Search over strain along [001] under uniaxial stress for a target minimum direct gap of PtSnS4 (C2/m)

I wanted to find the strain along [001] under uniaxial stress at which the minimum direct gap of PtSnS4 (C2/m) reaches 1.431 eV, within 0.010 eV, using PBE+D3(BJ) calculations in VASP. In this setup, runs are possible only at -1.5, 0, +1.5 and +3 %.

At +3 %, the first result was 1.246 eV. I started at the end of the available range and got a value that was too low. That leaves only the settings on one side, and I continued with +1.5 %, which gave 1.346 eV. From a straight line through the last two runs I expected the target near +0.2 %. The run at 0 %, the nearest setting, gave 1.430 eV. The result lies within the tolerance of the target, so no further runs are needed.